Using PBEsol+D3(BJ) in GPAW, we calculate the minimum direct gap of 14 crystals that contain gallium one by one until a value of 0.87 eV, within 0.05 eV, is found. The geometries entering these calculations come from an earlier relaxation with r2SCAN+D3(BJ). The mean atomic mass of each candidate is already known and is listed in the table below.

| candidate | structure | mean atomic mass (u) |
|---|---|---|
| GaInS2 | P6_3mc | 62 |
| GaCuCl4 | P2/m | 46 |
| GaIn3Se4 | P3m1 | 91 |
| GaCuBr4 | P2/m | 75 |
| GaInS3 | Cmc2_1 | 56 |
| GaSe | C2/m | 74 |
| Ga4TeSeS2 | Cm | 69 |
| GaSe | R3m | 74 |
| Ga3InSe4 | P2_1/m | 80 |
| Ga3InS4 | P3m1 | 57 |
| Ga2TeSe | P-6m2 | 87 |
| Ga7InSe7S | P3m1 | 74 |
| Ga4Se3S | P3m1 | 68 |
| GaIn5Se4S2 | Cm | 85 |

The search is guided by a trend seen in earlier results for crystals that contain gallium, namely that those with a higher mean atomic mass mostly have a smaller minimum direct gap.

1. We begin with GaInS2, whose minimum direct gap comes out at 0.95 eV.
2. To bring the value down, the next candidate is Ga4Se3S, with a higher mean atomic mass, namely 68 u. Its result is 1.01 eV.
3. Contrary to the rule of thumb, Ga4Se3S takes us further from the target. The mean atomic mass evidently does not decide the matter alone, and we continue. We are above the target, so a crystal with a higher mean atomic mass comes next. For GaSe (R3m), with 74 u, the value is 0.87 eV.

This is close enough to the target of 0.87 eV, so this is the crystal we set out to find.